Calculations with PBEsol, run in Quantum ESPRESSO, were used to find the pressure that brings the minimum direct gap of ZnS (R3m) to 2.416 eV, allowing a deviation of 0.020 eV. Calculations for this entry are available only at 0, 3, 6 and 9 GPa.

At 0 GPa, the starting point, the calculation yields 2.116 eV.
The opening run sat at the end of the available range and fell short of the target. Only one direction is left to try, so 3 GPa follows, with a result of 2.265 eV.
Taking a straight line through the previous two runs, the target falls at about 6.0 GPa, and the closest setting that can be used, 6 GPa, produces 2.405 eV.
With this the result falls inside the tolerance, so no further runs are needed.